## Finding a crystal with a chosen band gap among crystals that contain gallium

This part records a search among 10 crystals that contain gallium for a band gap of 8.91 eV, within 0.20 eV. Each candidate was calculated on its own with PBE0@PBE in GPAW 26.7.0. Before these calculations, the crystal structures were relaxed with PBE.

The table below gives the known mean atomic mass of every candidate.

| candidate | structure | mean atomic mass (u) |
|---|---|---|
| CsKGaAgF6 | F-43m | 46 |
| Ga3InP4 | P3m1 | 56 |
| Ba3GaPO7 | P6_3mc | 52 |
| AlGaF6 | R-3 | 26 |
| Ga2InN3 | P3m1 | 49 |
| Al2GaInP4 | Pm | 45 |
| Mg2Ga2O5 | P2_1/m | 30 |
| GaInAsP | R3m | 73 |
| AlGaInP3 | Imm2 | 51 |
| Al3GaIn2P6 | Cm | 47 |

I chose candidates using a trend from earlier results for crystals that contain gallium. Within this group, a higher mean atomic mass is mostly accompanied by a smaller band gap.

The search began with GaInAsP, which gave a band gap of 1.36 eV. The result was below the target, so the next run was Mg2Ga2O5, with its lower mean atomic mass of 30 u. It gave 4.99 eV. To bring the value up, I turned to a crystal with a lower mean atomic mass. That was AlGaF6, at 26 u, which gave 8.88 eV. That matches the target of 8.91 eV within the tolerance, which makes this crystal the one sought. The search took three runs.